Question: which of 12 crystals that contain oxygen has a minimum direct gap of 0.727 eV, within 0.100 eV? The minimum direct gap is calculated for one candidate at a time with revTPSS in VASP 6.6.1. Known values of the formation energy, from earlier calculations, are as follows.

| candidate | structure | formation energy (eV/atom) |
|---|---|---|
| LaYAl2O6 | P-3m1 | -3.175 |
| K2TaNbO6 | P4mm | -2.575 |
| Sr2NbSbO6 | I4/m | -2.400 |
| Cs2TaNbO6 | Fm-3m | -2.326 |
| BaSn2PbO6 | Amm2 | -1.864 |
| LiBiO3 | R-3c | -1.205 |
| Rb2TaNbO6 | Fm-3m | -2.494 |
| Mg3SO2 | P-3m1 | -2.171 |
| LaLuO3 | P3m1 | -3.491 |
| Ga3In3WO12 | R3 | -1.732 |
| Sr2NbAlO6 | I4/m | -2.994 |
| Ca2NbAlO6 | Fm-3m | -2.936 |

Guided by earlier results for crystals that contain oxygen, where a higher formation energy mostly came with a smaller minimum direct gap, the search picks candidates accordingly.

The first candidate is BaSn2PbO6, and its minimum direct gap comes out as 1.677 eV.

Too high. Moving to a higher formation energy, the next candidate is LiBiO3 (-1.205 eV/atom), which gives 0.773 eV.

That matches the target of 0.727 eV, and the search ends after two runs.